### Tuning the minimum direct gap of BN (P6_3/mmc) by varying the biaxial strain in the (0001) plane

Which biaxial strain in the (0001) plane brings the minimum direct gap of BN (P6_3/mmc) to 3.718 eV within 0.020 eV? rev-vdW-DF2 runs in VASP decide it. Runs are possible only at -2.4, -1.2, 0, +1.2 and +2.4 %.

Beginning at +2.4 %: 3.335 eV. With the first run at an end of the range and its value too low, only one direction is left. Running +1.2 % gives 3.428 eV.

A straight line through the last two runs reaches the target near -2.5 %. The nearest available setting is -2.4 %, which gives 3.709 eV. This is within tolerance, and the search ends after three runs.